Task: among 11 crystals that contain sulfur, find one with a mean nearest-neighbour distance of 2.5070 Å, within 0.0200 Å. Method: PBEsol. Program: Quantum ESPRESSO. One candidate per run. For every candidate, the mean atomic mass is known in advance. It is listed below.

| candidate | structure | mean atomic mass (u) |
|---|---|---|
| CdZnS2 | Cm | 60 |
| Cd2TeS | R-3m | 96 |
| CuAgS | Cmcm | 68 |
| ZrHfS4 | Cmmm | 66 |
| Cu3AsS4 | P-43m | 49 |
| Zn6SeSO4 | P-3m1 | 47 |
| AlGaIn2S6 | R3 | 52 |
| MgMn4S6 | R-3 | 40 |
| Cd3SeS2 | I-4m2 | 80 |
| Y2Tl2Te3S | Cm | 125 |
| Ca2Zn2S3O | Pmm2 | 40 |

Earlier data on crystals that contain sulfur: mean atomic mass and mean nearest-neighbour distance mostly rise together. So a higher mean atomic mass points to a larger mean nearest-neighbour distance. This guides the selection.

First candidate: Cd2TeS. Its mean nearest-neighbour distance comes out at 2.7965 Å.

The result is too high. Next is a crystal with a lower mean atomic mass: ZrHfS4, with 66 u. It gives 2.5043 Å.

This crystal meets the target. The search is complete.